Which of these 14 films that contain boron has an electron affinity of 4.057 eV, within 0.080 eV? We calculate the electron affinity with HSE06@PBE in GPAW 26.7.0, one candidate at a time. The structures used here had already been relaxed with another method, PBEsol. For each candidate, the band gap is known from previous calculations. We list these values first.

```
candidate	crystal structure	film	band gap (eV)
AlBPN(11-20)	R3m	6.3 Å	2.26
Al2BAs3(11-20)	P3m1	9.5 Å	1.14
TaBO4(100)	I4_1/amd	9.3 Å	4.91
AlBBiAs(11-20)	R3m	7.9 Å	1.00
BP(10-10)	wurtzite	11.0 Å	1.27
Ba2CaB2O6(100)	C2/m	4.2 Å	3.73
BN(110)	zinc blende	19.1 Å	4.01
B2CS(11-20)	R3m	8.7 Å	1.45
B4PN3(010)	Cm	6.8 Å	3.18
BC2N(110)	P222_1	5.1 Å	2.48
Al2BP3(100)	I-4m2	7.2 Å	1.02
AlBN2(010)	Cm	6.8 Å	3.08
B2PN(11-20)	R3m	7.2 Å	1.05
Ga4BN5(10-10)	–	14 Å, B at the surface	3.19
```

We can use what is known about films that contain boron. In earlier results, those with a larger band gap mostly had a smaller electron affinity, and we choose the next candidate accordingly.

1. The first candidate is BC2N(110), and its electron affinity comes out as 3.834 eV.
2. The result is below the target, so the next candidate should have a smaller band gap. We take AlBPN(11-20), whose band gap is 2.26 eV, and get 3.478 eV.
3. This is a reminder that band gap is only a guide. The result for AlBPN(11-20) went the wrong way, and the search goes on. We fell short, so next comes B2CS(11-20), whose band gap of 1.45 eV is smaller. Its result is 3.710 eV.
4. Too low. We therefore choose Al2BP3(100), with a smaller band gap of 1.02 eV, and obtain 4.508 eV.
5. From the last two results, a straight line suggests a band gap of roughly 1.26 eV. Among the candidates still open, BP(10-10) is closest with 1.27 eV. It gives 4.111 eV.

So this crystal fits the target within the tolerance, and we stop here.